**Finding a target Debye temperature among crystals of space group C2/m**

Among 16 crystals of space group C2/m, we look for a Debye temperature of 788 K, within 20 K. Calculations with PET-OMAD-S in UPET 0.3.1 test the candidates one after another.

The volume per atom of every candidate is known from earlier calculations. Here they are.

| candidate | volume per atom (Å³) |
|---|---|
| Sc3Al2N5 | 10.077 |
| Sn4Te2SeS | 27.836 |
| YSc2AlN4 | 11.334 |
| CaMg2C3N6 | 11.860 |
| Ti4NbN5 | 9.533 |
| TiMo3C4 | 10.071 |
| Mg3ZnW4N8 | 9.681 |
| YTlTeS | 28.464 |
| ZrTi6N7 | 9.662 |
| Al2GaCu3S6 | 18.447 |
| Cd3SnTe2Se2 | 25.504 |
| TaW3Si8 | 13.617 |
| Sc2Ga2InN5 | 10.800 |
| Nb6CN5 | 10.652 |
| TiTa2Al9 | 15.571 |
| Nb3Al8 | 15.896 |

The choice is guided by earlier results. In crystals of space group C2/m, a larger volume per atom mostly comes with a lower Debye temperature.

The search begins with Mg3ZnW4N8. It gives 621 K. This falls short. A smaller volume per atom should help, so Ti4NbN5 is tried. Its volume per atom is 9.533 Å³, its result 769 K. With 769 K, Ti4NbN5 meets the target. In total, two runs were made.